## Finding a target density among crystals of space group P6/mmm

We search 12 crystals of space group P6/mmm for a density of 5.63 g/cm³ within 0.40 g/cm³, running r2SCAN in the unnamed plane-wave code on one candidate after another. We have the mean atomic mass for all candidates in advance, as listed here.

```
candidate  mean atomic mass (u)
Ca                           40
TiH                          24
Re                          186
Cr                           52
Ru                          101
MgB2                         15
Rb                           85
Al2Ru                        52
Cu                           64
Na                           23
Cr2Be                        38
Nb                           93
```

Within crystals of space group P6/mmm, a higher mean atomic mass mostly means a higher density, as earlier results show. This trend steers the selection.

Starting with TiH, we obtain 4.34 g/cm³. To raise the value, we pick a crystal with a higher mean atomic mass, Cr2Be at 38 u. It gives 5.88 g/cm³. That value meets the target, which identifies this crystal and ends the search.